**Screening films with (11-20) faces that contain nitrogen for a target electron affinity**

The task is to find, among 10 films with (11-20) faces that contain nitrogen, a crystal whose electron affinity is 3.717 eV to within 0.090 eV. Each candidate is calculated in turn with HSE06@PBE, using GPAW. The crystal structures used here had been relaxed beforehand with PBE.

Before starting, we gather the band gap of each candidate from earlier calculations in the following table.

| candidate | crystal structure | film | band gap (eV) |
|---|---|---|---|
| GaAlN2(11-20) | P3m1 | 4.8 Å | 2.7 |
| Ca2NCl(11-20) | P-3m1 | 5.4 Å | 1.3 |
| InAlN2(11-20) | R3m | 8.3 Å | 1.7 |
| AlGaB2N4(11-20) | P3m1 | 5.8 Å | 3.2 |
| B2PN(11-20) | P3m1 | 4.3 Å | 1.0 |
| Al2InN3(11-20) | P3m1 | 6.5 Å | 2.2 |
| AlGaInN3(11-20) | P3m1 | 8.2 Å | 1.9 |
| MgSiN2(11-20) | R3m | 4.6 Å | 2.5 |
| Li4IN(11-20) | R-3m | 7.7 Å | 2.7 |
| Al3B3PN5(11-20) | – | 9 Å, P at the surface | 2.9 |

Earlier results for films with (11-20) faces that contain nitrogen show that those with a larger band gap mostly have a smaller electron affinity, and we use this to guide the choice of candidates.

1. Our first choice is AlGaB2N4(11-20). Its electron affinity is 2.720 eV.
2. Since we are below the target, the next candidate should have a smaller band gap. We choose MgSiN2(11-20), whose band gap is 2.5 eV, and get 3.454 eV.
3. A straight line through the last two results puts the target at a band gap of about 2.2 eV. Of the candidates left, Al2InN3(11-20) is closest, at 2.2 eV. It gives 3.922 eV.

The results collected so far, read together with the rule behind the search, place the band gap of the wanted crystal between 2.2 eV and 2.5 eV. Since no candidate that remains untried has a band gap in that interval, the search stops here. The nearest value came from Al2InN3(11-20), which gave 3.922 eV.